A crystal with a shear modulus of 110.89 GPa, to within 5.00 GPa, is to be found among 11 crystals that contain carbon. Each candidate is calculated in turn with PET-OMat-S in UPET.

Earlier calculations provide the formation energy of every candidate. The values are shown below.

```
candidate   structure  formation energy (eV/atom)
ZrTa6C7          R-3m                     -0.6947
HfCrC2         P4/mmm                     -0.2143
Ta4WCN4          P3m1                     -0.8583
Hf2TiC3         P-3m1                     -0.9241
VAlC2          P6_3mc                      0.1179
AlFe3C          Pm-3m                     -0.2002
Ti7C3N4          I4mm                     -1.4172
ZrSi5Ge2C4       Pmm2                      0.1401
TaNbVC3          P3m1                     -0.5214
TaNbC           P-3m1                     -0.5738
TiSiC2             Pm                     -0.1114
```

A trend known from earlier results for crystals that contain carbon was used: a higher formation energy mostly goes with a lower shear modulus. For the first candidate, ZrTa6C7, a value of 181.85 GPa is found. Since the value is too high, a candidate with a higher formation energy is chosen. TiSiC2 (-0.1114 eV/atom) gives 65.59 GPa. The straight line through the two latest results indicates a formation energy of about -0.3387 eV/atom. Among those left, HfCrC2, at -0.2143 eV/atom, is nearest. It yields 139.15 GPa. A straight line through the last two results puts the target at a formation energy of about -0.1748 eV/atom. Of the remaining candidates, AlFe3C comes closest with -0.2002 eV/atom, and it gives 130.84 GPa. Outcome of the search: no match found. The interval from -0.2002 eV/atom to -0.1114 eV/atom in formation energy was pointed to by the data and by the selection rule, and no untried candidate is located there. The closest value, 130.84 GPa, belongs to AlFe3C.